The question addressed here is which of 12 crystals of three elements has a maximum zone-centre phonon frequency without LO shift of 348.3 cm⁻¹, within 40.0 cm⁻¹. The maximum zone-centre phonon frequency without LO shift is calculated with r2SCAN in the unnamed code, one candidate at a time. Values of the volume per atom, known from earlier calculations, are tabulated below for all candidates.

```json
[
  {"candidate": "VMoN2 (Imm2)", "volume per atom (Å³)": 9.30},
  {"candidate": "Al3GaO6 (R-3)", "volume per atom (Å³)": 9.26},
  {"candidate": "SiGe4Sn3 (P3m1)", "volume per atom (Å³)": 26.90},
  {"candidate": "ZnCdSe2 (R3m)", "volume per atom (Å³)": 25.69},
  {"candidate": "LaScO3 (P-6m2)", "volume per atom (Å³)": 18.64},
  {"candidate": "Na3CuBr4 (P-43m)", "volume per atom (Å³)": 31.24},
  {"candidate": "HfSiO4 (F-43m)", "volume per atom (Å³)": 22.95},
  {"candidate": "Cu2AgPt (I-4m2)", "volume per atom (Å³)": 13.96},
  {"candidate": "TaSi5Ge6 (C2)", "volume per atom (Å³)": 22.16},
  {"candidate": "HfSiO4 (P2)", "volume per atom (Å³)": 15.33},
  {"candidate": "ZrTiS4 (P2/c)", "volume per atom (Å³)": 22.13},
  {"candidate": "Hf2TiC3 (P-3m1)", "volume per atom (Å³)": 11.73}
]
```

The choice is guided by earlier results for crystals of three elements, in which those with a larger volume per atom mostly have a lower maximum zone-centre phonon frequency without LO shift.

1. Starting with HfSiO4 (P2), the calculation gives a maximum zone-centre phonon frequency without LO shift of 1094.9 cm⁻¹.
2. With the value too high, Na3CuBr4 is chosen next for its larger volume per atom of 31.24 Å³. Its result is 184.8 cm⁻¹.
3. A straight line through the last two results puts the target at a volume per atom of about 28.38 Å³. Of those left, SiGe4Sn3 comes nearest (26.90 Å³), and it gives 369.4 cm⁻¹.

Having reached the target after three runs, the search ends with this crystal.